Question: which of 12 films with (11-20) faces that contain sulfur has a minimum direct gap of 1.618 eV, within 0.080 eV? The minimum direct gap is calculated with PBEsol in Quantum ESPRESSO 7.5, one candidate at a time. The mean nearest-neighbour distance of each candidate is known from earlier calculations and listed below.

| candidate | crystal structure | film | mean nearest-neighbour distance (Å) |
|---|---|---|---|
| Hg3Te2S(11-20) | P3m1 | 4.5 Å | 2.614 |
| Zn3Cd2S5(11-20) | R3m | 5.9 Å | 2.312 |
| Cd2SeS(11-20) | R-3m | 3.9 Å | 2.512 |
| CaPbS2(11-20) | R-3m | 6.1 Å | 2.788 |
| CdPbS2(11-20) | R-3m | 4.0 Å | 2.538 |
| Ba2SO(11-20) | R-3m | 4.1 Å | 2.553 |
| K3Ca3C3S2O7F3(11-20) | – | 8 Å, S at the surface | 1.804 |
| Zn3Hg2SeS4(11-20) | R3m | 4.0 Å | 2.296 |
| Zn2BeS3(11-20) | P3m1 | 7.3 Å | 2.159 |
| Zn2SeS(11-20) | R3m | 5.8 Å | 2.301 |
| CdS(11-20) | wurtzite | 8.3 Å | 2.469 |
| CdPbSeS(11-20) | R3m | 8.2 Å | 2.601 |

Earlier results for films with (11-20) faces that contain sulfur show that those with a larger mean nearest-neighbour distance mostly have a smaller minimum direct gap. This guides the choice. For CdPbS2(11-20), the first candidate, the minimum direct gap is 2.251 eV. Too high, so next a crystal with a larger mean nearest-neighbour distance: Hg3Te2S(11-20), at 2.614 Å. It gives 1.250 eV. By a straight line through the last two points, the target lies near a mean nearest-neighbour distance of 2.586 Å. CdPbSeS(11-20), with 2.601 Å, comes closest and gives 1.599 eV. With this result the target 1.618 eV is met, and this crystal is the answer.